### Search over biaxial strain in the (001) plane for a target mean nearest-neighbour distance of Mg2ZnCdO4 (Pm)

Target: a mean nearest-neighbour distance of 1.992 Å (tolerance 0.001 Å) for Mg2ZnCdO4 (Pm), to be reached by adjusting the biaxial strain in the (001) plane. Method r2SCAN, code unnamed. The choice of setting is restricted to -0.8, 0, +0.8 and +1.6 %.

Run 1, at 0 %: 1.988 Å.

Because stretching a crystal usually moves its atoms apart, a value that is too low calls for a move toward +1.6 %. That run gives 1.997 Å.

A linear estimate from the last two runs puts the target near +0.71 %. The next run is at +0.8 %, the closest setting available, and gives 1.992 Å.

That meets the target of 1.992 Å. Search complete.